### Pressure as a control on the volume per atom of Ru (diamond)

Using PBE in the unnamed plane-wave code, we look for the pressure that brings the volume per atom of Ru (diamond) to 20.12 Å³, within 0.04 Å³. Here the calculation accepts only a few settings, namely -2, 0, 0.3, 0.7, 1.5, 3 and 10 GPa.

A first calculation at 10 GPa gives 19.22 Å³. The last value is too low, and pressure lowers the volume per atom. So we step to 0.7 GPa, where the calculation returns 20.20 Å³. If we draw a straight line through the last two results, it hits the target near 1.46 GPa. At 1.5 GPa, the nearest setting, we obtain 20.10 Å³. This is within the tolerance, so the search stops here.